Which of the crystals of three elements reaches a given maximum zone-centre phonon frequency without LO shift

The question here is which of 17 crystals of three elements reaches a maximum zone-centre phonon frequency without LO shift of 613.8 cm⁻¹, within 60.0 cm⁻¹. Candidates are calculated one after the other with PBEsol, using Quantum ESPRESSO.

Listed below is the volume per atom for each candidate, known from calculations carried out earlier.

```
candidate	structure	volume per atom (Å³)
NbAlO4	Pnc2	10.1
ZrHf3O8	Amm2	10.9
Mg3PbSe4	P-43m	29.0
NbRu2Mo	P4/mmm	14.8
TiTaAl2	I4/mmm	16.0
Ga4SbAs3	P-43m	24.1
GaH2F	P4/mmm	11.4
K2PdC2	P-3m1	23.2
MgZnO2	Cm	11.8
HfSnS4	I-4	27.9
Cd2TeS	P-4m2	29.3
Nb2CN	P-3m1	10.7
Mg3HgF8	C2/m	12.3
AlBAs2	R3m	18.1
TaGaC2	P6_3mc	13.1
TiAl6W	Cmmm	15.0
Ba2PI	R-3m	38.9
```

Among crystals of three elements, earlier results suggest that the maximum zone-centre phonon frequency without LO shift mostly falls as the volume per atom rises. The search uses this to choose the next candidate.

GaH2F is calculated first, with a result of 1741.1 cm⁻¹. Too high, so the next choice is Cd2TeS, whose volume per atom is larger (29.3 Å³). The result is 235.3 cm⁻¹. By a linear estimate from the last two results, the target corresponds to a volume per atom near 24.8 Å³. The closest remaining candidate is Ga4SbAs3 (24.1 Å³), which yields 250.4 cm⁻¹. The last result is too low, so a crystal with a smaller volume per atom is next: AlBAs2, whose volume per atom is 18.1 Å³. It gives 631.8 cm⁻¹. This crystal fits the search, and no further candidates are needed.